# Matching a required band gap within crystals that contain magnesium

Candidates: 12 crystals that contain magnesium. The band gap of each is calculated in turn with PBEsol in Quantum ESPRESSO 7.5 until one reaches 0.81 eV within 0.20 eV.

Formation energy for each candidate, from earlier calculations:

| candidate | formation energy (eV/atom) |
|---|---|
| Mg3GaN (Pm-3m) | −0.425 |
| MgZn2CoF8 (P-1) | −2.435 |
| Mg3Zn3Te5S (P3m1) | −0.672 |
| Mg2CdPbF8 (I4/mmm) | −2.758 |
| MgHfTiO5 (C2/m) | −3.227 |
| Mg2TeS (R3m) | −1.064 |
| Mg3CdH2F6 (C2/m) | −2.430 |
| Ca2MgAsN (P4/mmm) | −1.057 |
| MgCd2S3 (Imm2) | −0.892 |
| Mg2ZrTiO6 (R3) | −3.114 |
| Mg4GaSb (R-3m) | −0.226 |
| Mg5PbSe3S3 (Cm) | −1.127 |

Within crystals that contain magnesium, earlier results link a higher formation energy to a smaller band gap in most cases. The selection relies on this.

The first candidate is Mg2CdPbF8, with a band gap of 3.75 eV. Since the value exceeds the target, Mg3Zn3Te5S is chosen next for its higher formation energy of −0.672 eV/atom. Result: 1.26 eV. From a straight line through the two latest results, the target corresponds to a formation energy of about −0.295 eV/atom. The next candidate is Mg4GaSb, at −0.226 eV/atom, with a result of 0.00 eV. A straight line through the last two results places the target at a formation energy of about −0.513 eV/atom. Of the remaining candidates, Mg3GaN is nearest, at −0.425 eV/atom, and gives 0.00 eV. After four runs, the search ends with no crystal found. On the evidence and the guiding rule, the required formation energy lies between −0.672 eV/atom and −0.425 eV/atom, and no remaining candidate has a formation energy in that range. The nearest value obtained was that of Mg3Zn3Te5S, 1.26 eV.